# Finding a target density among crystals that contain germanium

Among 12 crystals that contain germanium, we look for one with a density of 9.29 g/cm³, within 0.20 g/cm³. We calculate candidates one by one with PBE in VASP 6.6.1.

The table lists the mean atomic mass of each candidate, which we already know.

```
candidate	mean atomic mass (u)
Fe5NiGeSn (Amm2)	66
HfGeO4 (P4/mmm)	53
ZnSi2GeN4 (I-4)	31
Zr2GeO6 (I4/mmm)	39
Pd3PtGe4 (Pm)	101
HfPtGe (half-Heusler)	149
ZrTiGe2 (Cmmm)	71
YGe2Pb2 (P-3m1)	130
TiNiSi2Ge2 (F222)	51
TiNiWMoGe8 (Pm)	81
ZnIn6GeN8 (P3m1)	59
AlRu2Ge (P4/mmm)	75
```

Among crystals that contain germanium, a higher mean atomic mass mostly goes with a higher density, according to earlier results. This guides our next pick.

The first candidate is Pd3PtGe4. It gives 10.00 g/cm³.

The value is too high. Next comes AlRu2Ge, whose mean atomic mass of 75 u is lower, and it gives 9.20 g/cm³.

The result lies within the tolerance of the target, which makes this the crystal we seek.